**Setting the volume per atom of TaPtS4 (P2/m) by varying the pressure**

We ask at which pressure the volume per atom of TaPtS4 (P2/m) reaches 18.29 Å³, within 0.06 Å³. We answer this with PBE+D3(BJ) calculations in GPAW. Calculations are available only at 0, 1, 2 and 3 GPa.

At 3 GPa, the first calculation yields 17.95 Å³. The result to date is too low. The next step follows from the fact that pressure lowers the volume per atom. Setting 1 GPa gives 18.64 Å³.

Fitting a straight line to the last two points gives roughly 2.0 GPa. The nearest setting we can use is 2 GPa. It returns 18.27 Å³. This agrees with the target within the tolerance, and the search ends.